Calculations with PBEsol in VASP were used to find the thickness of a film with (110) faces at which MgTe (rock salt) has a mean nearest-neighbour distance of 2.786 Å, within 0.006 Å. The answer has to be looked for among 4.2, 8.4, 12.5 and 16.7 Å, since runs are possible at these settings only.

A first run was made at 16.7 Å and gave 2.854 Å. Since the first run already used an extreme setting and its value came out too high, the search could only continue in one direction. The next run was made at 12.5 Å, which gave 2.828 Å. This moved toward the target but not far enough, and the next run was made further on, at 8.4 Å. It gave 2.787 Å. The tolerance is met by this value, so the search was concluded.